**Finding the biaxial strain in the (001) plane that gives ScIn3N4 (Pm-3m) a chosen minimum direct gap**

At what biaxial strain in the (001) plane does the minimum direct gap of ScIn3N4 (Pm-3m) come to 1.21 eV, within 0.03 eV? To answer this, we carried out SCAN calculations with VASP. Only the settings -4.5, -3, -1.5 and 0 % are accessible in these calculations.

The search begins at -3 %, with a result of 1.43 eV.

The result is too high, but with only one point the direction of change is unknown. A second run at -4.5 % gives 1.61 eV.

A straight line through the last two runs reaches the target at about -1.2 %. The nearest available setting is -1.5 %, which gives 1.27 eV.

The value approached the target without reaching it, so the next run is further along, at 0 %. This yields 1.13 eV.

The target of 1.21 eV lies between the results for the neighbouring settings -1.5 % and 0 %, but neither result is within the tolerance. The closest is -1.5 %, with 1.27 eV. A straight line between the two results reaches the target at about -0.9 %.